The question was at which strain along [010] under uniaxial stress the band gap of ZrPtS4 (P2/m) comes to 0.624 eV, within 0.004 eV. We answered it with PBE+D3(BJ) calculations in GPAW 26.7.0. Runs can be performed at -4.5, -3, -1.5 and 0 %, and at no other setting.

The starting point was 0 %, which gave 0.550 eV.

The search began at an extreme setting. That run gave a value below the target. All remaining candidates therefore lie on one side. The next run, at -1.5 %, gives 0.593 eV.

Drawing a straight line through the last two results gives about -2.6 % for the target. The closest setting available, -3 %, gave 0.622 eV.

This lies within the tolerance of the target value. No further runs are needed.